Aim: find the biaxial strain in the (001) plane at which Zr2HfTiO8 (I-42m) has a band gap of 3.260 eV, within 0.007 eV. The runs use PBEsol in VASP. Only 0, +0.75, +1.5 and +2.25 % are on offer as run settings.

Starting at 0 %, the result is 3.401 eV.

Value too high on the first run, at the limit of the range. With only one side left to try, +1.5 % is the obvious next step. It returns 3.326 eV.

A straight line through the last two runs reaches the target at about +2.82 %. The nearest setting available is +2.25 %, which gives 3.259 eV.

That is near enough to 3.260 eV. Search finished after three runs.